## A worked example: share of Si replaced by C and the heat capacity at 300 K of Si (diamond)

Here we search for one setting. What share of Si replaced by C brings the heat capacity at 300 K of Si (diamond) to 9 J/(K·mol of atoms)? We accept any result within 1 J/(K·mol of atoms). The runs use VASP with PBEsol. Keep in mind that we cannot pick any setting we like. Runs exist for 0, 12.5, 62.5, 87.5 and 100 % and nothing else.

We start at 62.5 %. The result is 13 J/(K·mol of atoms). The value is above the target. With a single point we cannot yet see the direction. We try 100 %. The result is 6 J/(K·mol of atoms). A linear estimate from the last two runs puts the target near 84 %. We take the closest setting we have, 87.5 %. The result is 9 J/(K·mol of atoms). This is within the tolerance, and the search ends. In total we made three runs.